### Setting the share of P replaced by As for a target lattice parameter a in Al2PN (P3m1)

For Al2PN (P3m1), the goal is a lattice parameter a of 3.50 Å, with a tolerance of 0.01 Å. The setting to vary is the share of P replaced by As, and each run is a PBEsol calculation in GPAW 26.7.0. The available runs cover 0, 33.3, 66.7 and 100 % and nothing in between.

The search opens at 100 %, where the result is 3.52 Å.

The search began at one boundary of the settings, where the value proved too high. Moving to the only side left, it tries 66.7 % and finds 3.50 Å.

The value meets the target of 3.50 Å within the tolerance. The search is complete after two runs.